# Finding the biaxial strain in the (001) plane that gives HfTiSi4 (F222) a chosen density

We searched for the biaxial strain in the (001) plane that gave HfTiSi4 (F222) a density of 6.174 g/cm³, within 0.030 g/cm³. The calculations used PBEsol in VASP 6.6.1. The answer had to come from runs at -2.4, -1.2, 0, +1.2 and +2.4 %. Those were the only settings allowed.

The first run was at 0 %. It gave 6.320 g/cm³. So far the result was too high. It is known that stretching a crystal usually lowers its density. That pointed to +2.4 % as the next setting. The run gave 6.076 g/cm³. From the last two runs, a straight line gave about +1.4 %. We took +1.2 %, the closest available. It gave 6.195 g/cm³. The result was close enough to the target of 6.174 g/cm³. The search ended after three runs.